We want the mean nearest-neighbour distance of Na2Te (antifluorite) to equal 3.113 Å, within 0.001 Å. The setting we vary is the biaxial strain in the (001) plane. Each run is a PBEsol calculation in VASP. Only the following settings can be chosen for a run: -2.4, -1.6, -0.8 and 0 %.

We begin at 0 %. The first run gives 3.134 Å.

The current value is too high. Here the physics helps, since stretching a crystal usually moves its atoms apart. The next setting is therefore -1.6 %. It gives 3.114 Å. This value lies within the tolerance. The search ends after two runs.